Runs with rigid-ion Morse in LAMMPS were used to locate the strain along [001] under uniaxial stress at which the transverse strain of Mg3MnO4 (C2/m) equals -0.166 % to within 0.040 %. Only -1.5, -0.75, +0.75 and +1.5 % are available as settings for the runs.

Starting at +1.5 %, the result is -0.361 %.

So far the value is too low. The next setting follows from the fact that a crystal that is stretched in one direction usually shrinks across it, which points to +0.75 %. Its result is -0.184 %.

This is close enough to -0.166 %, and the search ends after two runs.